**Dependence of the Fermi velocity of ReO3 (ReO3 type) on the pressure**

This section determines the pressure that brings the Fermi velocity of ReO3 (ReO3 type) to 9.482 ×10⁵ m/s, to within 0.030 ×10⁵ m/s, using PBEsol as implemented in GPAW. Calculations are available only at the settings 0, 5, 10, 15 and 20 GPa.

A first calculation at 10 GPa gives a value of 9.327 ×10⁵ m/s. This is too low. A single run does not show which way the setting should move, so a second run is made at 0 GPa. It gives 8.976 ×10⁵ m/s. From the last two runs, a linear estimate puts the target at roughly 14.4 GPa. At 15 GPa, the nearest setting available, the result is 9.487 ×10⁵ m/s. This is close enough to the target of 9.482 ×10⁵ m/s, and the search stops.